**Finding the pressure at which GeO2 (rutile) reaches a given lattice parameter a**

Calculations with PET-OMAD-S+D3(BJ) in UPET 0.3.1 are used to find the pressure that brings the lattice parameter a of GeO2 (rutile) to 4.346 Å, within 0.003 Å. Calculations are available only at the following settings: 0, 2, 4 and 8 GPa.

A first run is made at 0 GPa. It gives 4.403 Å. The result is too high, and because pressure usually shortens the lattice parameters, the next setting is 4 GPa. It yields 4.373 Å. A straight line through the last two runs reaches the target at about 7.6 GPa. The nearest available setting, 8 GPa, gives 4.346 Å. The value falls inside the tolerance around the target, 4.346 Å, and the search ends.